Calculations with GPAW, using PBE, are employed to determine the biaxial strain in the (100) plane at which the in-plane stress of Si2GeSnC2 (Cm) equals 3.86 GPa to within 0.40 GPa. Calculations are, however, available only at -1.5, -0.75, +0.75 and +1.5 %, so the answer must be drawn from these settings alone.

Starting at −1.5 %, one obtains −4.03 GPa.

−0.75 % is the setting taken next. The reasoning is straightforward: the value is at present too low, and more stretching needs more tensile stress. At −0.75 % the calculation gives −1.99 GPa.

Drawing a straight line through the two most recent results, one expects the target at roughly +1.40 %. At +1.5 %, the nearest available setting, the value is 3.78 GPa.

The target of 3.86 GPa is thereby met to within the tolerance, and the search stops here.